Among 9 crystals that contain silicon, one is sought whose density equals 4.82 g/cm³ to within 0.30 g/cm³. Candidates are calculated one by one with PBEsol in VASP 6.6.1.

The table gives the known mean atomic mass for every candidate.

| candidate | structure | mean atomic mass (u) |
|---|---|---|
| SiGe5 | I-4m2 | 65.21 |
| HfTiSiGe | Pm | 81.77 |
| VWSi | half-Heusler | 87.62 |
| Na6SiTe | Pmmm | 36.70 |
| TiSiO4 | P321 | 23.32 |
| Si6GeC5 | R3 | 25.10 |
| Si2Ge5C | P3m1 | 53.92 |
| SiGeSn2Pb2 | P3m1 | 125.42 |
| NbSi3C4 | R3m | 28.15 |

For crystals that contain silicon, earlier results indicate that the density is mostly higher where the mean atomic mass is higher. This serves as a guide.

The first candidate is Na6SiTe. Its density comes out as 1.64 g/cm³.

This is too low, so a crystal with a higher mean atomic mass is next: HfTiSiGe, with 81.77 u. It gives 8.38 g/cm³.

Joining the last two results by a straight line gives a mean atomic mass of about 57.96 u for the target. Si2Ge5C, whose mean atomic mass is 53.92 u, is the nearest remaining choice and gives 4.66 g/cm³.

This crystal is the one sought, and the search ends.